Matching a target minimum direct gap within films that contain lead

The task is to find, among 14 films that contain lead, one with a minimum direct gap of 1.2 eV to within 0.1 eV. I run r2SCAN in VASP for one candidate after another.

The mean nearest-neighbour distance of each candidate is known from earlier calculations and is listed below.

```
candidate,crystal structure,film,mean nearest-neighbour distance (Å)
CdPbTeS(11-20),R3m,4.2 Å,2.6267
Pb4Te2SeS(010),C2/m,8.8 Å,2.8684
Mg3SnPb2Se6(010),C2/m,18.5 Å,2.7435
MgPbS2(010),Pmmn,17.1 Å,2.6160
CdPbTeSe(11-20),R3m,4.3 Å,2.6995
PbSbAsO6(11-20),P312,7.8 Å,1.8889
Cd2Pb3Se5(010),C2/m,9.0 Å,2.8347
Pb2SeS(11-20),R-3m,4.3 Å,2.7420
PbSO3(010),P2_1/m,8.0 Å,1.7279
PbSe(110),rock salt,13.2 Å,2.8826
Pb5SeS4(100),C2/m,12.3 Å,2.7773
ZnPbSeS(10-10),P6_3mc,3.4 Å,2.4453
Sn4PbSe5(110),I4/mmm,9.0 Å,2.9303
PbF2(010),Pnma,7.7 Å,2.3385
```

The choice follows what earlier results show for films that contain lead, namely that the minimum direct gap tends to fall as the mean nearest-neighbour distance rises.

The search begins with CdPbTeS(11-20). Its minimum direct gap is 2.5 eV. That is too high, so I take a crystal with a larger mean nearest-neighbour distance next: Sn4PbSe5(110), whose mean nearest-neighbour distance is 2.9303 Å. It gives 0.5 eV. A linear estimate from the last two results gives a mean nearest-neighbour distance of roughly 2.8240 Å. The closest remaining candidate is Cd2Pb3Se5(010) (2.8347 Å), which yields 1.4 eV. Linear estimate from the last two runs: a mean nearest-neighbour distance of about 2.8559 Å. Of those left, Pb4Te2SeS(010) (2.8684 Å) is nearest and gives 1.4 eV. The result is above the target. Next is PbSe(110), with a larger mean nearest-neighbour distance of 2.8826 Å, which gives 1.2 eV. That matches the target of 1.2 eV within the tolerance, and I stop after five runs.